Finding the right pressure for the volume per atom of YS (rock salt)

You wanted to know what pressure brings the volume per atom of YS (rock salt) to 20.059 Å³, give or take 0.020 Å³. I ran PBEsol calculations in GPAW to find out. We can run at 0, 0.5, 1 and 2 GPa, but not at anything in between or beyond those.

To begin with I did a run at 0 GPa and got 20.259 Å³. So far the value had come out too high. As pressure lowers the volume per atom, the sensible next step was 1 GPa, and that run gave 20.069 Å³. That falls within the tolerance, so no further runs were needed.